# Finding the biaxial strain in the (001) plane that sets the volume per atom of Ti2NbVO8 (Pmmm)

We look for the biaxial strain in the (001) plane at which Ti2NbVO8 (Pmmm) has a volume per atom of 10.675 Å³, within 0.020 Å³. The runs use PBE in Quantum ESPRESSO 7.5. Calculations exist for -1.5, -1, -0.5 and 0 % and for no other settings.

A first calculation at -1 % returns 10.723 Å³.
The value so far is too high. Since stretching a crystal usually gives it more volume, the next setting is -1.5 %. It gives 10.638 Å³.
No setting meets the target. -1.5 % and -1 % are neighbours, and the target of 10.675 Å³ lies between their results. Neither is within the tolerance. The closest is -1.5 %, with 10.638 Å³. A straight line between the two reaches 10.675 Å³ at about -1.28 %.